Finding the share of Cu replaced by Ag that gives Cu2GeS3 (Imm2) a wanted density

At which share of Cu replaced by Ag does Cu2GeS3 (Imm2) have a density of 4.691 g/cm³, within 0.020 g/cm³? To find out, we run PET-OMAD-S calculations in UPET at several settings. Here the available settings are 0, 25, 50, 75 and 100 %, and results exist for no others.

The search opens with a run at 75 %, which gives 4.873 g/cm³. The value is above the target, but one run alone does not show the direction, so we try 100 % next and obtain 4.933 g/cm³. The value moved away from the target. A run on the other side, at 50 %, gives 4.795 g/cm³. The direction was right, but the step was too small. Going on to 25 % yields 4.686 g/cm³. That is close enough to the target, and the search is complete after four runs.

The table below lists every run described above, in the order in which it was carried out.

| share replaced (%) | density (g/cm³) |
|---|---|
| 75 | 4.873 |
| 100 | 4.933 |
| 50 | 4.795 |
| 25 | 4.686 |